Here the question is which of 11 crystals of three elements gives a Young's modulus of 172 GPa. A deviation of 5 GPa is allowed. The Young's modulus is calculated candidate by candidate, using HSE12s in the unnamed plane-wave code.

Earlier calculations give the volume per atom of each candidate. The table lists them.

```
candidate  structure  volume per atom (Å³)
LaZnSi      P6_3/mmc                22.714
YAgS2        P-42_1m                21.949
SrIrAs      P6_3/mmc                23.123
LiCo2Si      Heusler                 9.636
ScAgS2       P-42_1m                19.435
Al2NiCu      Heusler                12.357
Ti2Pb2O5      P4/mmm                13.793
HfTaGe        I4/mmm                18.281
Al2NiAg      Heusler                13.879
Al3NiAg2      P4/mmm                14.893
Sr2Ti2O5      P4/mmm                12.778
```

Earlier results for crystals of three elements show a trend. Those with a larger volume per atom mostly have a lower Young's modulus. This guides the choice.

1. The first calculation is for Al2NiAg. It gives a Young's modulus of 119 GPa.
2. That is too low. So the next crystal should have a smaller volume per atom. The choice is LiCo2Si, with a volume per atom of 9.636 Å³. It gives 361 GPa.
3. A straight line through the last two results puts the target at a volume per atom of about 12.950 Å³. Among the crystals left, Sr2Ti2O5 comes nearest, at 12.778 Å³. It gives 190 GPa.
4. Use a straight line through the two latest results. It suggests a volume per atom of about 13.109 Å³. The nearest candidate left is Ti2Pb2O5, at 13.793 Å³. It gives 127 GPa.

In all, four runs were made. None of them gave the wanted crystal. By the rule that guided the search, its volume per atom should be between 12.778 Å³ and 13.793 Å³. No untried candidate has a volume per atom in that range. The closest value, 190 GPa, was found for Sr2Ti2O5.